We sought the pressure at which InI (Cmcm) had a band gap of 0.359 eV, within 0.020 eV, and answered the question with LDA in SIESTA. No settings other than 0, 1, 2, 3 and 4 GPa could be used for the runs.

The search began at 0 GPa, where the value came out at 0.844 eV.

The first run used the extreme setting at one end of the available range, and its value was already too high. Only settings on one side of it could therefore bring the value down, and the next run used 2 GPa, which gave 0.564 eV.

A straight line through the two most recent runs met the target at roughly 3.5 GPa. Since 3 GPa was the nearest available setting, it was taken next. It gave 0.462 eV.

A straight line through the last two runs reached the target at about 4.0 GPa. The nearest available setting was 4 GPa, which gave 0.369 eV.

The result was therefore close enough to the target of 0.359 eV, and no further runs were made.